Finding the share of Te replaced by Se that gives GeTe (R3m) the mean nearest-neighbour distance I want

Which share of Te replaced by Se brings the mean nearest-neighbour distance of GeTe (R3m) to 2.7009 Å, within 0.0050 Å, can be answered with PBE calculations in Quantum ESPRESSO, and that is what was done here. The choice is restricted to 0, 25, 50, 75 and 100 %, since those are the only settings at which runs can be made.

The search begins at 75 %, which gives 2.6852 Å. That is lower than wanted. To find out in which direction to move, a second run was done at 100 %, with the result 2.6715 Å. Following a linear estimate based on the last two runs, the target lies near 46 %. The nearest available choice, 50 %, gives 2.6977 Å. This is close enough to the target of 2.7009 Å, and the search ends after three runs.

For reference, here are all the runs described above, in the order I made them:

```json
[
  {"share replaced (%)": 75, "mean nearest-neighbour distance (Å)": 2.6852},
  {"share replaced (%)": 100, "mean nearest-neighbour distance (Å)": 2.6715},
  {"share replaced (%)": 50, "mean nearest-neighbour distance (Å)": 2.6977}
]
```